# Target band gap for MgZn2CdSe4 (P-42m): a search over the biaxial strain in the (110) plane

To find the biaxial strain in the (110) plane for which the band gap of MgZn2CdSe4 (P-42m) is 0.98 eV (within 0.01 eV), I ran a series of PBE calculations in VASP. Only 0, +0.8, +1.6 and +2.4 % can be used as settings.

A first run at 0 % results in 1.23 eV.

First run: an extreme setting, and the value is too high. There is nothing further out in that direction, so the search moves the other way. +0.8 % gives 1.15 eV.

A linear estimate from the last two points gives about +2.50 %, so I chose the nearest available setting, +2.4 %. This yields 0.98 eV.

This is within the tolerance of the target, so I stopped the search here.